Target: a density of 7.016 g/cm³ for CaZrPd4P4 (C2/m), within 0.006 g/cm³, set by biaxial strain in the (100) plane. Runs use PET-OMat-S in UPET. Calculations are available only at -1, -0.5, 0, +0.5 and +1 %.

Starting at −0.5 % gives 6.994 g/cm³. So far the value is too low, and stretching a crystal usually lowers its density. This points to −1 %, which gives 7.019 g/cm³. The result is within the tolerance, so the search stops here, after two runs.